The objective is a pressure of -4.07 GPa for GaP (zinc blende), to within 0.40 GPa, by adjusting the isotropic strain. Each run is a PBE calculation in the unnamed plane-wave code. Only the following settings can be evaluated: -2, -1, +0.5, +1.5 and +2 %.

The starting point is -2 %. The result there is 5.34 GPa. At this stage the result is too high. It is known that compressing the lattice raises the pressure. The search therefore moves to +0.5 %, where the value is -1.10 GPa. Using a linear estimate from the last two runs, the target lies at about +1.65 %. The nearest available setting, +1.5 %, gives -3.09 GPa. A linear estimate from the last two runs places the target near +1.99 %. The run is therefore made at +2 %, the closest available setting, and gives -3.97 GPa. This satisfies the tolerance, and the search is concluded.